Among 9 films with (001) faces, we want one with an ionisation energy of 7.0 eV, accepting a deviation of up to 0.1 eV. The candidates are run one by one with PBE in VASP 6.6.1. The crystal structures were relaxed beforehand with r2SCAN, a different method from the one used for these values. Below are the values of band gap for all candidates, as obtained in earlier calculations.

```
candidate       crystal structure             film  band gap (eV)
YSc4N5(001)                  I4/m            9.1 Å            0.2
SiO2(001)                  rutile            8.0 Å            2.6
ZrHfO4(001)               P-42_1m           19.3 Å            3.5
LuVO4(001)                 I4_1/a            8.2 Å            2.6
ZrO2(001)                  P2_1/c            7.8 Å            3.9
Si(001)                   diamond  5.4 Å, H-capped            2.0
InI(001)                     Cmcm            9.3 Å            1.8
HfO2(001)                    Pbca           10.1 Å            3.7
Sc2TaNbO8(001)               Immm           10.3 Å            2.0
```

Within films with (001) faces, earlier results link a larger band gap to a higher ionisation energy in most cases. This relation shapes the choice of candidates.

For the first candidate, ZrHfO4(001), the result is 5.5 eV. That is too low, so the next candidate should have a larger band gap. We chose ZrO2(001), whose band gap is 3.9 eV, and it gives 7.1 eV. That matches the target of 7.0 eV within the tolerance, and the search ends after two runs.